Which of 15 crystals that contain aluminium has a mean nearest-neighbour distance of 2.5844 Å, within 0.0300 Å? We calculate the mean nearest-neighbour distance one candidate at a time with PET-MAD-S 1.6 in UPET.

Each candidate's mean atomic mass, known in advance, is given in the table.

| candidate | structure | mean atomic mass (u) |
|---|---|---|
| Sc2AlIn3N6 | Amm2 | 45.45 |
| AlInTe2 | I4/mcm | 99.25 |
| ZnAlInO4 | R3m | 38.74 |
| Al2GaInN4 | P3m1 | 36.82 |
| TaAlO4 | I-4m2 | 45.32 |
| TiAl2Cu | P3m1 | 41.34 |
| AlGa5As6 | R3 | 68.76 |
| Al3Sb2As | I-4m2 | 66.56 |
| SrAl2GaSi | P-3m1 | 47.88 |
| Al2GaIn5Sb2N6 | Pm | 64.08 |
| Al6SbAs3P2 | Cm | 47.53 |
| ScAl2GaN4 | Cm | 28.08 |
| AlInSbP | Cm | 73.63 |
| ScAl2Ru3 | P-3m1 | 67.02 |
| AlB2P3 | I-4m2 | 23.59 |

For crystals that contain aluminium, a larger mean nearest-neighbour distance has mostly been found together with a higher mean atomic mass, and the selection relies on this.

1. For ScAl2Ru3, the first candidate, the mean nearest-neighbour distance comes out as 2.6184 Å.
2. The result exceeds the target. We turn to Al3Sb2As, whose mean atomic mass is lower at 66.56 u, and obtain 2.5857 Å.

With the target of 2.5844 Å met, this crystal is the one sought, found after two runs.